**Picking a candidate from crystals of space group R-3m by Fermi velocity**

This memo tracks a search through 9 crystals of space group R-3m for a Fermi velocity of 4.85 ×10⁵ m/s, within 0.10 ×10⁵ m/s. Each candidate is run separately with revPBE in GPAW. Structural relaxation was done separately and earlier, with PBE.

For reference, the known values of mean atomic mass are:

```
candidate	mean atomic mass (u)
TaNbC2	74
MgSiSb2	74
TaMoC2	75
NbCr	72
CoNiO2	37
NbCu	78
TaVC2	64
Hg2SeS	128
NbMn	74
```

Earlier results for crystals of space group R-3m show that a higher mean atomic mass mostly goes with a higher Fermi velocity. We use that to guide the choice.

Our first run is on TaMoC2, which gives 5.59 ×10⁵ m/s. That is too high, so we move to a crystal with a lower mean atomic mass: TaVC2, at 64 u. It gives 4.83 ×10⁵ m/s. This is the crystal we were looking for, so the search stops after two runs.